Pressure as a handle on the lattice parameter a of ScAl3B2N6 (P3m1)

Task: find the pressure at which the lattice parameter a of ScAl3B2N6 (P3m1) reaches 2.9591 Å, within 0.0070 Å. Each trial is a PBE calculation in Quantum ESPRESSO. The settings that can be run are 0, 4, 8 and 16 GPa, and nothing in between.

A first calculation at 0 GPa yields 3.0195 Å. So far the result is too high, and it is known that pressure usually shortens the lattice parameters. The search therefore continues with 8 GPa and obtains 2.9766 Å. Since the last step did not go far enough, we continue to 16 GPa and get 2.9393 Å. No setting meets the tolerance. The target of 2.9591 Å lies between the results for 8 GPa and 16 GPa, two neighbouring settings, but neither is close enough. The closer one is 8 GPa, with 2.9766 Å. A straight line between the two results reaches 2.9591 Å at about 11.8 GPa.